## Selecting a crystal by minimum direct gap from crystals that contain magnesium

I searched 14 crystals that contain magnesium for a minimum direct gap of 2.02 eV within 0.10 eV. The minimum direct gap of each candidate was computed individually with PW91 in FLEUR MaX-R8.1. The crystal structures were relaxed beforehand with a different method, PBE.

The following table gives the known mean atomic mass for every candidate.

| candidate | structure | mean atomic mass (u) |
|---|---|---|
| MgO | rock salt | 20.15 |
| Mg2HfGeO6 | R3 | 39.57 |
| MgPbTeSe | R3m | 109.52 |
| MgSb2O6 | P4_2/mnm | 40.42 |
| Mg2TiGeO6 | R3 | 26.51 |
| Mg6ZnCdSe8 | C2/m | 59.71 |
| MgZn3O4 | Amm2 | 35.56 |
| Mg7ZnO8 | P2/m | 22.72 |
| MgS | wurtzite | 28.18 |
| Mg4PCl5 | P-62m | 30.54 |
| Mg2Hg2TeSe3 | Cm | 101.79 |
| MgZnO2 | R-3m | 30.42 |
| Mg2SnO4 | Pbam | 33.05 |
| MgCd2SeS2 | P3m1 | 65.37 |

For crystals that contain magnesium, earlier results indicate that the minimum direct gap is mostly smaller where the mean atomic mass is higher. I chose the candidates accordingly.

I began with MgSb2O6, which gave 1.07 eV.

With the result too low, a lower mean atomic mass was called for, and MgO (20.15 u) came next, giving 4.49 eV.

From the last two results, a linear estimate pointed to a mean atomic mass of about 34.79 u. Among the remaining candidates, MgZn3O4 was closest, with 35.56 u, and its result was 1.30 eV.

A straight line through the last two results put the target at a mean atomic mass of about 32.08 u. Of the remaining candidates, Mg2SnO4 (Pbam) came nearest (33.05 u) and gave 2.74 eV.

The search produced no crystal with the desired property. The closest value, 1.30 eV, was obtained for MgZn3O4. According to the computed results and the selection rule, a suitable crystal should have a mean atomic mass between 33.05 u and 35.56 u, but none of the candidates still untried has a mean atomic mass in that range.